This search covers 8 crystals that contain rhodium. The target is a mean nearest-neighbour distance of 2.7546 Å, with a tolerance of 0.0100 Å, and I calculate the candidates singly with LDA in GPAW.

Here is the mean atomic mass of every candidate, known in advance.

```
candidate,mean atomic mass (u)
CrRh3 (Cu3Au type),90
Al3Rh (P-6m2),46
CoRh (Cmmm),81
Al8Cu3Rh (C2),42
Rh2P (antifluorite),79
Rh3Ir (P-6m2),125
Mg4Au3Rh (Im-3m),99
RhPb (R-3m),155
```

I used a trend from earlier results for crystals that contain rhodium. Those with a higher mean atomic mass mostly also have a larger mean nearest-neighbour distance.

The first calculation, for Rh3Ir, gives 2.6625 Å. The value is too low. So the next pick is RhPb, whose mean atomic mass is higher, at 155 u. It gives 2.7554 Å. This crystal is the one that matches the target of 2.7546 Å, so the search is complete.